### Which biaxial strain in the (0001) plane gives AlPO4 (P3_121) the wanted minimum direct gap

The question is at which biaxial strain in the (0001) plane the minimum direct gap of AlPO4 (P3_121) reaches 5.665 eV, within 0.007 eV. I answered it with PBE calculations in VASP 6.6.1. The available settings for runs are -2, -1, 0, +1 and +2 %, and no others.

The first run, at +2 %, gives 5.517 eV. With the first run at the limit of the range giving a value that was too low, every remaining setting lies on one side of it. Next in line was +1 %, which gave 5.555 eV. From a straight line through the last two points, the target falls at about −1.9 %. At −2 %, the nearest setting, the result is 5.666 eV. This lies within the tolerance of the target, which ends the search.